We search 10 crystals of space group I-4 for an elastic constant C33 of 76 GPa within 7 GPa, running PET-OMat-S in UPET 0.3.1 for one candidate after another.

Known values of volume per atom from earlier calculations are collected here for all candidates.

```
candidate   volume per atom (Å³)
GaCuHg2S4                 22.667
MgSi2GeP4                 20.954
Ge5SnN8                   12.291
GaCuHg2Se4                26.355
SiGe5N8                   11.314
GaCuHg2Te4                32.232
Hf5SiN8                   13.194
LiIn2AgS4                 24.274
MgAg2SiTe4                31.987
Al4SbAsP2                 23.560
```

Among crystals of space group I-4, a larger volume per atom has mostly gone with a lower elastic constant C33 in earlier results. The search uses this to pick candidates.

1. We start with MgAg2SiTe4. Its elastic constant C33 comes out as 50 GPa.
2. The result is below the target. We move to a smaller volume per atom and try LiIn2AgS4 (24.274 Å³), which gives 57 GPa.
3. Since the value is too low, we choose GaCuHg2S4, whose volume per atom is smaller at 22.667 Å³. The result is 77 GPa.

This crystal meets the target of 76 GPa within tolerance, so the search stops.